Goal: find the strain along [100] under uniaxial stress at which HfTiSi2 (P2_1/m) has a mean nearest-neighbour distance of 2.5118 Å (±0.0010 Å). All runs used PET-OMAD-S in UPET. Runs are only available at -2.4, -1.6, -0.8 and 0 %.

The first run, at 0 %, gives 2.5153 Å.

Since stretching a crystal usually moves its atoms apart and the value so far is too high, -0.8 % is the next setting to try. It gives 2.5098 Å.

There is no setting that hits 2.5118 Å. It falls between the results of the adjacent settings -0.8 % and 0 %, both outside the tolerance. Closest: -0.8 %, with 2.5098 Å. By linear interpolation the target corresponds to about -0.51 %.